### Selecting among films that contain lithium by ionisation energy

The task is to find which of 14 films that contain lithium has an ionisation energy of 4.07 eV, within 0.10 eV. The ionisation energy is computed with r2SCAN in the unnamed plane-wave code, one candidate at a time.

From earlier calculations, the band gap of each candidate is already known:

\begin{tabular}{lrrr}
\hline
candidate & crystal structure & film & band gap (eV) \\
\hline
Li5Ga5Te8S2(11-20) & – & 11 Å, S at the surface & 1.147 \\
LiNbO3(11-20) & R3c & 5.2 Å & 3.811 \\
LiCuBrCl(11-20) & P3m1 & 9.7 Å & 2.501 \\
CaLi2SiO4(100) & I-42m & 12.6 Å & 4.412 \\
LiCu2F5(001) & Cmcm & 4.9 Å & 1.295 \\
LiAlO2(11-20) & R-3m & 8.4 Å & 4.243 \\
Li2O(311) & antifluorite & 18.0 Å & 3.120 \\
LiF(110) & rock salt & 10.1 Å & 6.948 \\
Li3AlGa2Se3S3(010) & Cm & 11.0 Å & 2.545 \\
Li9Bi2Sb(001) & Immm & 21.0 Å & 0.990 \\
Li2ClF(11-20) & P3m1 & 14.2 Å & 6.191 \\
Li4CuAuSb2(11-20) & R3m & 11.3 Å & 0.315 \\
Li5Zn7Ag2P7(110) & – & 14 Å, Ag at the surface & 1.027 \\
LiBr(001) & rock salt & 13.8 Å & 5.747 \\
\hline
\end{tabular}

Among films that contain lithium, a larger band gap has mostly gone with a higher ionisation energy in earlier results, and this guides which candidate to try next.

Starting with Li2ClF(11-20), we obtain 7.68 eV. That is above the target, so the next candidate should have a smaller band gap: Li9Bi2Sb(001), whose band gap is 0.990 eV. It gives 4.05 eV. This is close enough to the target, and the search among the candidates ends here after two runs.